### Finding the biaxial strain in the (001) plane that gives BaSrW2O8 (I-4) a chosen volume per atom

The question is at which biaxial strain in the (001) plane the volume per atom of BaSrW2O8 (I-4) reaches 16.259 Å³, within 0.020 Å³. Calculations with LAK in VASP are used to answer it. No settings other than 0, +0.75, +1.5 and +2.25 % can be run.

The first setting tried is 0 %. It gives 16.131 Å³. The value so far is too low. It is known that stretching a crystal usually gives it more volume. The next run therefore uses +1.5 %, which gives 16.376 Å³. A linear estimate from the last two results points to about +0.78 %. The closest setting that can be used is +0.75 %. It yields 16.252 Å³. This meets the target of 16.259 Å³ within the tolerance. Three runs were needed in total.